Among 11 crystals of space group Cmc2_1, we search for one with a volume per atom of 26.55 Å³, within 0.30 Å³. Candidates are calculated one at a time with Stillinger-Weber in LAMMPS 22 Jul 2025. The candidates, with their known mean atomic mass:

```
candidate,mean atomic mass (u)
Zn3Te2Se,88.39
Cd2HgTe3,134.70
Zn2CdTe3,104.33
CdHg2Se2S,117.27
Cd3Se2S,87.87
Zn2CdS3,56.56
Zn2CdSe3,80.01
Zn3Se2S,64.36
Zn2CdSeS2,64.38
Cd2HgS3,86.93
CdHg2S3,101.63
```

The choice is guided by earlier results for crystals of space group Cmc2_1: where the mean atomic mass is higher, the volume per atom is mostly larger as well. The volume per atom of Cd2HgTe3, the first candidate, comes out as 33.89 Å³. The value is above the target. A candidate with a lower mean atomic mass, Cd3Se2S at 87.87 u, gives 26.70 Å³. This lies within tolerance, so this crystal is the one sought.